To find which of 10 crystals of space group Cm reaches a band gap of 1.34 eV (within 0.08 eV), I ran PBE in CP2K on one candidate after another. The crystal structures come from a prior PBEsol relaxation.

The table below gives the known mean atomic mass of each candidate.

```
candidate   mean atomic mass (u)
Ga3AlAs4                   66.98
TiTaCN                     63.71
YSc3Al2N6                  30.15
GaIn3Sb3P                 101.30
Al7As3P4                   38.40
AlGaInSb3                  96.13
HfTi2Pb3O9                 69.32
YAl4GaN6                   29.22
Sc3GaInN5                  38.94
Ge2Sb2Te5                 114.09
```

Earlier results for crystals of space group Cm suggest that the band gap is mostly smaller when the mean atomic mass is higher. That guided my choice.

1. For TiTaCN, my first candidate, the band gap is 0.00 eV.
2. The value is too low, so YAl4GaN6 is tried next for its lower mean atomic mass of 29.22 u. It gives 2.77 eV.
3. A straight line through the last two results puts the target at a mean atomic mass of about 47.03 u. Of the candidates left, Sc3GaInN5 comes nearest with 38.94 u, and it gives 1.06 eV.
4. The straight line through the last two points hits the target around a mean atomic mass of 37.35 u. Al7As3P4 is closest among the rest, with 38.40 u, and gives 1.52 eV.

I'm wrapping this up after four runs without finding a suitable crystal. The results and the search rule both put the mean atomic mass I need between 38.40 u and 38.94 u, with 1.34 eV as the goal. Of the remaining candidates, none lies in that interval. The best I have is Al7As3P4, which came out at 1.52 eV.